Determination of the biaxial strain in the (10-10) plane that gives Ru (hcp) a specified mean nearest-neighbour distance

Calculations with LDA in GPAW 26.7.0 are used to find the biaxial strain in the (10-10) plane at which the mean nearest-neighbour distance of Ru (hcp) comes to 2.618 Å, to within 0.003 Å. Calculations are available only at -1.5, -0.75, 0, +0.75 and +1.5 %.

The search begins at 0 %, where the result is 2.609 Å.
Because stretching a crystal usually moves its atoms apart, a value that is too low points to +1.5 % as the next setting. This run gives 2.631 Å.
A straight line through the two most recent results suggests the target near +0.61 %. The closest available setting is at +0.75 %, and there the value is 2.620 Å.
This satisfies the tolerance. The search therefore ends, having required three runs in total.

The table below summarises every run described above, in the sequence in which it was performed.

| strain (%) | mean nearest-neighbour distance (Å) |
|---|---|
| 0 | 2.609 |
| 1.5 | 2.631 |
| 0.75 | 2.620 |